### A target mean nearest-neighbour distance for BiSbSe3 (single layer): search over the biaxial strain in its plane

The mean nearest-neighbour distance of BiSbSe3 (single layer) is to be brought to 2.8253 Å, within 0.0020 Å. The required biaxial strain in its plane is found by runs with LDA, done in CP2K. Available settings: -2, -1, 0, +1 and +2 %. No other settings can be run.

The starting point is 0 %. There, 2.8343 Å is found. −2 % is chosen next. The reason is that the current value is too high and stretching a crystal usually moves its atoms apart. The run at −2 % gives 2.8163 Å. From a linear estimate, the target is expected near −1.0 %. So −1 % is used, as the closest setting. The result is 2.8251 Å. With this, the tolerance is met after three runs. No further runs are made.